Which crystal should we pick? The candidates are 9 crystals of four elements. The goal is a band gap of 2.784 eV, within 0.100 eV. We compute the band gap of each candidate separately, with r2SCAN in the unnamed code.

We already know the formation energy of every candidate from earlier calculations. Here they are.

```
candidate           formation energy (eV/atom)
MgCd4Te3Se2 (R3m)                       -0.737
In2AgAu5O4 (Pm)                         -0.157
Sr2ZrHfO6 (P4/mmm)                      -3.580
Cd2Si2AsP3 (C2)                         -0.267
Zn2Cd4PdPt (Pmm2)                       -0.223
ZnCdSi2As4 (I-4)                        -0.234
Zn2Cd3TeS4 (I-4m2)                      -0.784
ZnCdPbO4 (Pmma)                         -1.265
Ba2ZrTiO6 (Pmm2)                        -3.497
```

Among crystals of four elements, a higher formation energy mostly goes with a smaller band gap. This guides our choice.

1. We begin with In2AgAu5O4. Its calculated band gap is 0.000 eV.
2. Since the value is too low, a crystal with a lower formation energy is chosen next. This is Ba2ZrTiO6, with -3.497 eV/atom, and it gives 2.827 eV.

This crystal is the one we were looking for.